### Finding the biaxial strain in the (0001) plane at which AlGaIn2O6 (P-6m2) reaches a target volume per atom

Goal: find the biaxial strain in the (0001) plane that gives AlGaIn2O6 (P-6m2) a volume per atom of 11.306 Å³, to within 0.020 Å³. Method: MACE-MPA-0 in MACE. Runs are possible only at -2.25, -1.5, -0.75 and 0 %.

Starting at 0 % gives 11.628 Å³. So far the value is too high. Physics helps here: stretching a crystal usually gives it more volume. The next run therefore uses −1.5 % and gives 11.424 Å³.

From the last two runs, a linear estimate gives about −2.37 %. The closest setting we can use is −2.25 %. This gives 11.319 Å³. The tolerance is met, and no further run is needed.